### Strain along [1-100] under uniaxial stress as a means to set the band gap of GaIn3Te2Se2 (P3m1)

The aim here is to find the strain along [1-100] under uniaxial stress that gives GaIn3Te2Se2 (P3m1) a band gap of 0.519 eV, within 0.010 eV. All runs use r2SCAN+D3(BJ), in VASP 6.6.1. The calculations cover only the settings -2, -1, 0, +1 and +2 %.

The first run, at -1 %, gives 0.730 eV. This is too high. One run does not show which way to go. So a second run is made at 0 %. It gives 0.662 eV. A straight line through the last two points crosses the target at about +2.1 %. The run at +2 %, the nearest setting, gives 0.512 eV. This lies close enough to the target of 0.519 eV. The search stops after three runs.